One candidate at a time, calculations with PBE0 in the unnamed code determine the minimum direct gap until one of 13 crystals that contain gallium gives 1.84 eV within 0.20 eV. The calculations use crystal structures relaxed beforehand with another method, PBE.

Each candidate comes with a known mean atomic mass, given below.

| candidate | structure | mean atomic mass (u) |
|---|---|---|
| ScGaN2 | R-3m | 35.67 |
| Al2Ga2SbAs3 | R3m | 67.49 |
| Al2Ga3P5 | R3m | 41.80 |
| AlGaIn2N4 | Cm | 47.80 |
| GaInO3 | R-3 | 46.51 |
| Zn6Al3GaO12 | Cm | 33.41 |
| Al3Ga2BN6 | Cm | 26.27 |
| Sc3GaN4 | Cmmm | 32.58 |
| Al2Ga3SbAs4 | Imm2 | 68.46 |
| YAlGaN3 | P3m1 | 37.94 |
| GaCuTe2 | I-42d | 97.12 |
| Ga3InSb4 | R3m | 101.38 |
| ScAl3Ga2N6 | C2/m | 29.12 |

For crystals that contain gallium, earlier results link a higher mean atomic mass to a smaller minimum direct gap in most cases. The choice of the next candidate follows this trend. The first result, for Al3Ga2BN6, is 5.29 eV. The result exceeds the target. The search moves to a higher mean atomic mass and takes GaCuTe2 (97.12 u), which gives 1.75 eV. This crystal is the one the search looks for, so the search stops here.